# A hunt through films with (0001) faces for a given work function

Can one of 9 films with (0001) faces reach a work function of 3.39 eV? A match within 0.08 eV counts. We test candidates one after another with PBE, run in VASP. For each candidate, the mean nearest-neighbour distance comes from earlier calculations. They are listed here.

| candidate | crystal structure | film | mean nearest-neighbour distance (Å) |
|---|---|---|---|
| NiRe3(0001) | P6_3/mmc | 8.7 Å | 2.5905 |
| AgPd2(0001) | – | 7 Å, Pd at the surface | 2.8486 |
| In3Ni2(0001) | P-3m1 | 5.4 Å | 2.6992 |
| Gd(0001) | hcp | 8.7 Å | 3.5253 |
| Mn3Ge(0001) | P6_3/mmc | 6.3 Å | 2.5086 |
| Al(0001) | hcp | 4.7 Å | 2.8566 |
| Pt2Si3(0001) | P6_3/mmc | 12.1 Å | 2.4497 |
| La(0001) | hcp | 18.2 Å | 3.6461 |
| Au(0001) | hcp | 12.2 Å | 2.9215 |

Earlier results give a useful hint, at least for films with (0001) faces. The mean nearest-neighbour distances and work functions mostly move in opposite directions. So a candidate with a larger mean nearest-neighbour distance likely has a smaller work function.

1. We start with In3Ni2(0001). The result is 4.28 eV.
2. To bring the value down, we need a larger mean nearest-neighbour distance. Au(0001) has 2.9215 Å and gives 5.29 eV.
3. Against expectation, Au(0001) moved the value away from the target. The mean nearest-neighbour distance is only part of the story. We keep looking. To bring the value down, we need a larger mean nearest-neighbour distance. La(0001) has 3.6461 Å and gives 3.17 eV.
4. A linear estimate puts the ideal mean nearest-neighbour distance at about 3.5709 Å. Among those left, Gd(0001) is nearest with 3.5253 Å. It gives 3.43 eV.

This is the crystal the search was looking for.